Finding the share of In replaced by Al that gives GaIn3O6 (R3) a target lattice parameter a

At which share of In replaced by Al does the lattice parameter a of GaIn3O6 (R3) come to 5.4414 Å, within 0.0300 Å? Calculations with PBEsol in CP2K answer the question. A run is possible at 0, 33.3, 66.7 and 100 %, and at no setting in between or beyond.

Starting at 33.3 %, the calculation gives 5.2699 Å. The value lies below the target. A single run cannot tell the direction, so we try 100 % next and obtain 4.8578 Å. A linear estimate from the last two runs puts the target near 6 %. We run at 0 %, the closest setting available, and obtain 5.4269 Å. The target, 5.4414 Å, is reached within the tolerance, and the search stops.

The table below gives each run in the sequence in which it took place.

| share replaced (%) | a (Å) |
|---|---|
| 33.3 | 5.2699 |
| 100 | 4.8578 |
| 0 | 5.4269 |